## The electron affinity of films with (11-20) faces that contain fluorine: a screening study

The task is to find, among 12 films with (11-20) faces that contain fluorine, one with an electron affinity of 4.05 eV, within 0.10 eV. Candidates are calculated one after another with PBE in VASP. From earlier calculations we already know the mean nearest-neighbour distance of every candidate, as the following table shows.

<table>
<tr><th>candidate</th><th>crystal structure</th><th>film</th><th>mean nearest-neighbour distance (Å)</th></tr>
<tr><td>CsBiF6(11-20)</td><td>R-3</td><td>12.4 Å</td><td>2.1749</td></tr>
<tr><td>BaSrF4(11-20)</td><td>R-3m</td><td>8.6 Å</td><td>2.5092</td></tr>
<tr><td>CsRbF2(11-20)</td><td>R-3m</td><td>6.3 Å</td><td>2.8613</td></tr>
<tr><td>LuF3(11-20)</td><td>P-3m1</td><td>7.7 Å</td><td>2.1290</td></tr>
<tr><td>RbAsF6(11-20)</td><td>R-3</td><td>11.7 Å</td><td>1.9307</td></tr>
<tr><td>KCaCO3F(11-20)</td><td>P-6m2</td><td>5.2 Å</td><td>1.7986</td></tr>
<tr><td>CaClF(11-20)</td><td>P6_3/mmc</td><td>5.9 Å</td><td>2.3808</td></tr>
<tr><td>CsLaNF(11-20)</td><td>R3m</td><td>3.9 Å</td><td>2.4297</td></tr>
<tr><td>NaBiF4(11-20)</td><td>R-3m</td><td>8.2 Å</td><td>2.2625</td></tr>
<tr><td>NaYF4(11-20)</td><td>R-3m</td><td>7.9 Å</td><td>2.2090</td></tr>
<tr><td>NaInF4(11-20)</td><td>R-3m</td><td>3.9 Å</td><td>2.1145</td></tr>
<tr><td>CsSbF6(11-20)</td><td>R-3</td><td>4.1 Å</td><td>2.0599</td></tr>
</table>

Among films with (11-20) faces that contain fluorine, a larger mean nearest-neighbour distance has mostly gone with a smaller electron affinity in earlier results. This guides which candidate to try next. The search begins with CaClF(11-20), for which the electron affinity is 1.88 eV. The result lies below the target, so we pick CsSbF6(11-20), whose mean nearest-neighbour distance of 2.0599 Å is smaller. Its result is 3.98 eV. That is within the tolerance, so the search ends with this crystal.